At which thickness of a film with (100) faces does the minimum direct gap of ZnGeN2 (Pna2_1) reach 1.56 eV, within 0.03 eV? We answer this with PBE+D3(BJ) calculations in CP2K. All structures had been relaxed with PBE prior to these calculations. Only the settings 5.5, 8.3, 11 and 13.8 Å are admissible for the calculations.

We start at 11 Å and obtain 1.04 eV.

With the result below the target and only one point available, a run at 5.5 Å tests the direction. It returns 1.56 eV.

The search is complete after two runs, since this value matches the target within the tolerance.